Finding the strain along [111] under uniaxial stress at which LiInAg2 (Heusler) reaches a target density

The density of LiInAg2 (Heusler) depends on the strain along [111] under uniaxial stress. Runs with PBE in ABINIT are used to find where it comes to 7.538 g/cm³, within 0.006 g/cm³. Runs can only be done at -1, 0, +1 and +2 %. Nothing in between is available.

At 0 %, the first calculation yields 7.621 g/cm³. We know that stretching a crystal usually lowers its density. With the value so far too high, the next setting to try is +2 %. It gives 7.538 g/cm³. The target of 7.538 g/cm³ is met within the tolerance, and the search finishes after two runs.